We want to find the pressure at which the lattice parameter a of MgTe (P6_3/mmc) comes to 4.69 Å, to within 0.01 Å, and use PET-OMAD-S calculations in UPET for this purpose. The calculations can only be run at the following settings: 0, 2, 4, 6 and 8 GPa.

The search begins at 2 GPa, where the value is 4.80 Å. Our current result is too high. We know from physics that pressure usually shortens the lattice parameters. This points to 4 GPa as the next setting, and the calculation gives 4.74 Å. A straight line through the last two runs reaches the target at about 5.7 GPa. The nearest setting available is 6 GPa, which gives 4.69 Å. With this value inside the tolerance, the search is complete after three runs.